## Choosing among crystals of space group I-42d by their reflectances at 589 nm

Among 11 crystals of space group I-42d, we look for one with a reflectance at 589 nm within 0.9 % of 20.2 %. Calculations with HSE06 in VASP 6.6.1 are run for one candidate at a time. We begin from earlier calculations, which give the following band gap for the candidates.

| candidate | band gap (eV) |
|---|---|
| CuBS2 | 2.8 |
| InAgSe2 | 1.0 |
| CuBSe2 | 2.4 |
| BeGeP2 | 1.6 |
| Zn2SiO4 | 4.7 |
| Zn2GeO4 | 3.9 |
| AlAgSe2 | 2.3 |
| ZnSnP2 | 1.7 |
| ScAgS2 | 2.9 |
| MgPbP2 | 1.1 |
| MgSiP2 | 2.0 |

For crystals of space group I-42d, earlier results show that band gap and reflectance at 589 nm mostly move in opposite directions: a larger band gap usually means a lower reflectance at 589 nm. The choice follows from this.

First, InAgSe2 is calculated. The result is 21.6 %.

Too high. A larger band gap should help, so the next candidate is MgPbP2, with a band gap of 1.1 eV. It gives 36.2 %.

With MgPbP2, the value moved away from the target instead of towards it. This shows that the band gap does not settle the matter alone, and the search continues. To bring the value down, we pick a crystal whose band gap is larger: CuBS2, at 2.8 eV. The result is 20.4 %.

Its value matches the target of 20.2 % within the tolerance, and the search stops after three runs.